For KNaNbSbO6 (F-43m), the biaxial strain in the (110) plane is sought at which the maximum zone-centre phonon frequency without LO shift equals 819.02 cm⁻¹ within a tolerance of 5.00 cm⁻¹. The calculations are done with PBE in VASP. Only the settings -1.5, 0, +1.5 and +3 % are available for the runs.

The search begins at +3 %, where the result is 792.92 cm⁻¹. The first run, at the extreme setting, gave a value that was too low, which leaves only one direction open. The run at 0 % comes next and yields 850.18 cm⁻¹. A straight line through the last two runs reaches the target at about +1.6 %. The nearest available setting is +1.5 %, which gives 819.78 cm⁻¹. The target is thus met within the tolerance, and the search concludes after three runs.